Determination of the biaxial strain in the (110) plane required for a target density in RhO2 (rutile)

The biaxial strain in the (110) plane at which the density of RhO2 (rutile) reaches 7.477 g/cm³, within 0.020 g/cm³, was determined from PBE calculations performed with SIESTA. The search is limited to the values -4.5, -3, -1.5 and 0 %, at which calculations can be performed.

The first calculation, performed at 0 %, yielded 6.988 g/cm³. The value obtained so far was too low. Since stretching a crystal usually lowers its density, the search moved to −1.5 %, which gave 7.146 g/cm³. A linear estimate from the previous two runs suggests −4.6 %. Accordingly, −4.5 % was chosen as the nearest available setting, yielding 7.469 g/cm³. This result agrees with the target within the tolerance, so that no further runs were required.

The table below gives all of the preceding runs, arranged in the order of their execution.

```
strain (%)	density (g/cm³)
0	6.988
-1.5	7.146
-4.5	7.469
```